Of 13 single layers, one with an ionisation energy of 5.730 eV, within 0.070 eV, is sought. Each candidate is calculated in turn with PBEsol in VASP. For each candidate, the band gap is already available from earlier calculations:

\begin{tabular}{lr}
\hline
candidate & band gap (eV) \\
\hline
IrMoSe4 & 0.205 \\
ZnGeCl6 & 2.663 \\
HfBr2 & 0.790 \\
RbF & 4.850 \\
GeSn2Se4S2 & 0.488 \\
TiRuCl6 & 0.886 \\
Zr8TeSe3S12 & 0.440 \\
HgPSeS2 & 1.683 \\
Hf2TiSe3S3 & 0.169 \\
Al2Ga4Se5S & 2.221 \\
BaBi2Te4 & 1.120 \\
MgCdI4 & 2.285 \\
AlPS4 & 2.112 \\
\hline
\end{tabular}

Among single layers, a larger band gap has mostly gone with a higher ionisation energy in earlier results. The choice of candidate follows this trend.

For TiRuCl6, the first candidate, the ionisation energy is 5.894 eV.

The result exceeds the target. Next: GeSn2Se4S2, whose band gap is smaller (0.488 eV). Result: 5.933 eV.

The result for GeSn2Se4S2 moved away from the target, against the rule of thumb. So band gap is not all that counts. The search continues. Since the last result is too high, the next candidate has a smaller band gap: Hf2TiSe3S3, at 0.169 eV, giving 5.492 eV.

A straight line through the last two results puts the target at a band gap of about 0.341 eV. Nearest among those left: Zr8TeSe3S12 (0.440 eV), which gives 5.736 eV.

This crystal is the one sought, and the search ends.